**Going through crystals of three elements to hit a chosen volume per atom**

Out of 15 crystals of three elements, which one has a volume per atom of 23.784 Å³, within 0.700 Å³? We calculate volume per atom one candidate at a time with vdW-DF-cx in SIESTA. We already have the mean atomic mass for every candidate, listed below.

| candidate | mean atomic mass (u) |
|---|---|
| Cs3RbCl4 (Im-3m) | 78 |
| Zn5CdSe6 (P3m1) | 76 |
| Zn3Ni3Sn2 (Pmm2) | 76 |
| In4SnC2 (R3m) | 86 |
| SiGeSn2 (C2/m) | 85 |
| Ge2Sn3C (I-4m2) | 86 |
| ZnGeO3 (Amm2) | 37 |
| NiCu4Ag2 (I4mm) | 76 |
| TaWSi (P3m1) | 131 |
| AlCoNi (P3m1) | 48 |
| TiCo2Sn (Heusler) | 71 |
| ZnCdO2 (P3m1) | 52 |
| PtSnSe4 (P-3m1) | 105 |
| Ag3SF2 (Immm) | 66 |
| ZrHfO4 (Pc) | 56 |

Here's a helpful pattern: among crystals of three elements, the mean atomic mass and the volume per atom tend to rise together. A higher mean atomic mass mostly means a larger volume per atom. First up is Zn3Ni3Sn2: 14.583 Å³. Too low. Next is PtSnSe4, whose mean atomic mass is higher at 105 u, and it gives 23.370 Å³. That's within the tolerance of the target, so we have found our crystal.